The aim of this series of runs is to find the pressure at which the mean nearest-neighbour distance of Cu2SeS (P-6m2) reaches 2.258 Å, within 0.004 Å. Each run is a SevenNet-0 calculation in SevenNet. Runs can be carried out at 0, 3, 6, 9 and 12 GPa and at no other settings.

Starting at 0 GPa, the value obtained is 2.303 Å.

The value so far was too high, and since pressure usually brings the atoms closer together, the search moved to 3 GPa, which gave 2.280 Å.

According to a linear estimate based on the last two runs, the target is reached at about 5.9 GPa. The nearest available setting is 6 GPa, where the result is 2.260 Å.

That result lies close enough to the target of 2.258 Å, and no further runs were needed.